### Finding the biaxial strain in the (10-10) plane at which ZrB2 (P6/mmm) has a given in-plane stress

The task is to find the biaxial strain in the (10-10) plane at which ZrB2 (P6/mmm) has an in-plane stress of −6.2 GPa. A deviation of 0.6 GPa is allowed. Each run is a calculation with PBEsol, done in the unnamed plane-wave code. Only the following settings can be computed: -1, -0.5, +0.5 and +1 %.

At −0.5 %, the first calculation gives −3.1 GPa.

The value so far is too high. We know that more stretching needs more tensile stress. So the next setting is −1 %, on the side this points to. It gives −6.4 GPa.

The result lies within the tolerance. We are done after two runs.

For exactly −6.2 GPa, interpolation between the runs gives about −0.970 %.